Among 10 crystals of space group P-43m that contain tin, the workflow seeks one with a minimum optical phonon frequency within 3.0 cm⁻¹ of 129.6 cm⁻¹, calculating the minimum optical phonon frequency with PET-OMat-S in UPET for one candidate at a time. The table lists the bulk modulus for each candidate, taken from earlier calculations.

```
candidate,bulk modulus (GPa)
Si3Ge4Sn,62.96
SiSn3C4,142.32
Si7Sn,78.32
Si3SnC4,179.53
V4Ni4Si3Sn,153.26
Cu4SnN4,141.51
Sn5C3,77.75
Si5Sn3,60.62
Ti3SnC4,143.88
Mn4SnN4,108.47
```

For crystals of space group P-43m that contain tin, the minimum optical phonon frequency is mostly higher where the bulk modulus is higher, according to earlier results. The next candidate is chosen on this basis.

Starting with Si3Ge4Sn, the result is 70.1 cm⁻¹.

This is too low, so the next candidate has a higher bulk modulus: Mn4SnN4, with 108.47 GPa. It gives 66.8 cm⁻¹.

The result for Mn4SnN4 moved away from the target, against the rule of thumb, so bulk modulus is not all that counts. The search continues. Since the value is too low, the next candidate is V4Ni4Si3Sn, whose bulk modulus is higher (153.26 GPa). Result: 129.9 cm⁻¹.

With this crystal the target 129.6 cm⁻¹ is met, and the search ends after three runs.